The question was at which shear strain between [110] and [001] the mean nearest-neighbour distance of GaAs (zinc blende) comes to 2.489 Å, within 0.001 Å. I answered it by calculations with GFN1-xTB in tblite. As it stands, we can compute results at 0, +0.75, +1.5 and +2.25 % and at no other settings.

The calculation at +0.75 %, the first of the series, gave 2.497 Å. Since the value was too high and the direction was not yet known, I made a second run at +1.5 %, obtaining 2.493 Å.

Drawing a straight line through the last two results, one arrives at about +2.25 %. The closest setting available is +2.25 %, and it gave 2.489 Å. With this result the target is met within the tolerance, after three runs.